Among 10 crystals that contain nitrogen, a crystal is sought whose effective hole mass is 0.694 mₑ, within 0.030 mₑ. Each candidate is calculated in turn with PW91, using GPAW 26.7.0. Structural relaxation had been carried out earlier with PBE, not with the method of these calculations.

From earlier calculations, the candidates have the following values of minimum direct gap.

| candidate | minimum direct gap (eV) |
|---|---|
| AlInB2N4 (P3m1) | 0.619 |
| Al5Ga2BN8 (P3m1) | 3.012 |
| CaCN2 (R-3m) | 4.369 |
| AlGa5In2N8 (P3m1) | 0.557 |
| SiGe5N8 (R-3m) | 2.113 |
| Sc5In3N8 (Pmm2) | 1.015 |
| Sc5InN6 (P2/m) | 0.577 |
| Si5GeN8 (Pm) | 4.101 |
| Y2ScInN4 (I-4m2) | 0.870 |
| ScAl2GaN4 (Cm) | 3.199 |

Previous calculations on crystals that contain nitrogen show a tendency for the effective hole mass to be larger when the minimum direct gap is larger, and this informs the selection.

1. For the first candidate, Sc5InN6, the effective hole mass is found to be 0.452 mₑ.
2. As the value is below the target, Sc5In3N8 is tried next, having a larger minimum direct gap (1.015 eV). It yields 0.677 mₑ.

This matches the target of 0.694 mₑ within the tolerance, so the search is complete.